### Search among point defects in crystals that contain indium for a wanted change in volume per atom

Aim: among 13 point defects in crystals that contain indium, find one with a change in volume per atom of -0.653 %, within 0.100 %. Candidates are calculated one by one with PBE+D3(BJ) in GPAW 26.7.0. Known distance to the site's neighbours per candidate, taken from previous calculations:

| candidate | crystal structure | defect | mean distance to neighbours (Å) |
|---|---|---|---|
| GaIn3Te2Se2 | P3m1 | Ge-doped, cell of 32 atoms | 2.63 |
| In4Se3S | P3m1 | 8.33% Bi | 2.93 |
| InS | P6_3/mmc | Si-doped, cell of 32 atoms | 2.32 |
| Al2Ga5InSe8 | P3m1 | 4.17% Cl | 2.56 |
| Ga6In2TeSe7 | P3m1 | 16.7% Sn | 2.85 |
| GaIn3TeSe3 | P3m1 | S-doped, cell of 32 atoms | 2.55 |
| GaInTe2 | P-6m2 | Pb-doped, cell of 32 atoms | 2.97 |
| In4Te2SeS | P3m1 | Br-doped, cell of 32 atoms | 2.87 |
| In2Te3 | R-3m | Bi-doped, cell of 35 atoms | 3.13 |
| Ga2In2TeSe3 | P3m1 | 16.7% Cl | 2.83 |
| GaIn3Se3S | P3m1 | Te-doped, cell of 32 atoms | 2.80 |
| In2SeS | P-6m2 | 6.25% Zn | 2.45 |
| VInP2I2 | P-6m2 | Cl-doped, cell of 24 atoms | 2.80 |

Guide for the search: in point defects in crystals that contain indium, earlier results pair a larger distance to the site's neighbours mostly with a larger change in volume per atom. For Si-doped InS, calculated first, the result is -1.504 %. Being below the target, this result points to a crystal with a larger distance to the site's neighbours. S-doped GaIn3TeSe3, whose distance to the site's neighbours is 2.55 Å, gives -0.657 %. This crystal meets the target within tolerance, found after two runs. End of search.